The mean nearest-neighbour distance of YC2 (I4/mmm) depends on the biaxial strain in the (100) plane, and MACE-MPA-0 runs in MACE are used to find where it reaches 1.701 Å, within 0.002 Å. Runs are available only at the following settings: 0, +1, +2 and +3 %.

The search starts at 0 %, where the result is 1.680 Å. The current value is too low. Since stretching a crystal usually moves its atoms apart, the next run uses +1 %, which gives 1.691 Å.

From the last two runs, a linear estimate places the target at about +1.9 %. At +2 %, the nearest setting available, the result is 1.702 Å. With this result inside the tolerance, the workflow finishes after three runs.